# Finding the pressure that gives Ca2TiCrO6 (P4/mmm) a target lattice parameter c

At which pressure does the lattice parameter c of Ca2TiCrO6 (P4/mmm) come to 7.6219 Å, within 0.0080 Å? To answer this, PET-OMat-S calculations are run in UPET at several settings. No run can be made at settings other than 0, 4, 8 and 12 GPa.

The starting point is 0 GPa, and the result there is 7.6755 Å.
The next setting follows from the fact that pressure usually shortens the lattice parameters. Since the value so far is too high, the run is made at 4 GPa, and the result is 7.6223 Å.
This value matches 7.6219 Å within the tolerance, which ends the search.